# Volume per atom of TiTaC2 (R-3m) as a function of biaxial strain in the (0001) plane

This section finds the biaxial strain in the (0001) plane giving TiTaC2 (R-3m) a volume per atom of 10.67 Å³, within 0.01 Å³, using SevenNet-0 calculations in SevenNet. Runs exist for -0.5, 0, +0.5 and +1 % only. Other settings are not covered.

At 0 %, the first calculation yields 10.72 Å³. -0.5 % is chosen next. The value so far is too high, and stretching a crystal usually gives it more volume. The run with -0.5 % gives 10.67 Å³. That lies within the tolerance, so no further runs are made.